## Searching among crystals of space group P3m1 for a crystal with a chosen density of states near the Fermi level

The aim is to find which of 13 crystals of space group P3m1 has a density of states near the Fermi level of 0.264 states/eV per atom, within 0.010 states/eV per atom, calculating one candidate at a time with LDA (VWN) in FLEUR. Relaxation of the structures had been done with rev-vdW-DF2 before this step.

Known values of mean atomic mass for the candidates are collected below.

| candidate | mean atomic mass (u) |
|---|---|
| HfC | 95.3 |
| NbWTeSe3 | 106.9 |
| ReSnS4 | 72.2 |
| TiWSe2S2 | 75.6 |
| TiSeS | 53.0 |
| ZrTeSe | 99.3 |
| Ge2SeS3 | 53.4 |
| CuGe2SnO5 | 45.3 |
| SnTeSe | 108.4 |
| ReMoTeSe3 | 107.8 |
| Pt3Te2Se4 | 128.5 |
| PtTeSe | 133.9 |
| Si3GeSnC3 | 39.0 |

For crystals of space group P3m1, earlier results indicate that density of states near the Fermi level is mostly higher where mean atomic mass is higher. The search uses this to pick candidates.

For the first candidate, Pt3Te2Se4, the density of states near the Fermi level comes out at 0.348 states/eV per atom. Since the result is too high, SnTeSe is chosen next for its lower mean atomic mass of 108.4 u, and it gives 0.562 states/eV per atom. The result for SnTeSe moved away from the target, against the rule of thumb, so mean atomic mass is not all that counts. The search goes on. Since the result is above the target, Si3GeSnC3 is chosen next for its lower mean atomic mass of 39.0 u. Its result is 0.223 states/eV per atom. Joining the last two results by a straight line gives a mean atomic mass of about 47.4 u. CuGe2SnO5, with 45.3 u, is nearest among those left and yields 0.265 states/eV per atom. Being within the tolerance, this crystal concludes the search.